Searching crystals that contain zinc for a target minimum direct gap

Among 12 crystals that contain zinc, we look for one with a minimum direct gap of 2.07 eV, within 0.06 eV. Each candidate is calculated in turn with rev-vdW-DF2 in VASP 6.6.1. A relaxation with r2SCAN preceded these calculations and fixed the structures. Each candidate's mean atomic mass is already available, as listed here.

```
candidate    structure  mean atomic mass (u)
BaZnF4          Cmc2_1                 46.45
ZnPbS2            P3m1                 84.17
ZnS        zinc blende                 48.72
ZnAu2O4         I4_1/a                 74.76
ZnAg2O4         I4_1/a                 49.30
MgZn3Te4          Amm2                 91.36
Zn2CdHgS4          R3m                 71.50
ZnSn2O3           C2/m                 58.47
ZnCdSe2           P3m1                 83.93
ZnS          NiAs type                 48.72
ZnGe2O3           C2/m                 43.11
MgZn2Te3            Cm                 89.64
```

The choice of candidate follows a pattern seen earlier for crystals that contain zinc. Where the mean atomic mass is higher, the minimum direct gap is mostly smaller.

We begin with ZnAg2O4. Its minimum direct gap comes out as 0.89 eV. To raise the result, we choose ZnGe2O3, whose mean atomic mass of 43.11 u is lower. The calculation gives 2.18 eV. Based on a straight line through the last two values, the target lies at a mean atomic mass of approximately 43.64 u. The closest candidate not yet calculated is BaZnF4, at 46.45 u, and its result is 4.64 eV. Contrary to the expectation from its mean atomic mass, BaZnF4 is further from the target. We continue with this in mind. To lower the result, we choose ZnS (zinc blende), whose mean atomic mass of 48.72 u is higher. The calculation gives 2.05 eV. Its value matches the target of 2.07 eV within the tolerance, so this is the crystal the search looked for.